We want the biaxial strain in the (10-10) plane at which the band gap of Li2ICl (R-3m) comes to 5.172 eV, give or take 0.010 eV, and we are finding it with G0W0@PBE in VASP. All geometries come from an earlier relaxation with LDA. For now, the set of settings we can run is limited to -3.6, -2.4, -1.2 and 0 %.

Starting from −2.4 %, we get 5.138 eV. Too low so far. To see which way the value moves, we ran a second point at 0 % and got 5.261 eV.

From the last two points, a straight line hits the target at roughly −1.7 %. The closest setting on offer is −1.2 %, with a result of 5.212 eV. The search ends without a match. The target of 5.172 eV falls between the results for −2.4 % and −1.2 %, two neighbouring settings, yet both miss the tolerance. −2.4 % comes closest at 5.138 eV, and interpolating linearly puts the target at roughly −1.8 %.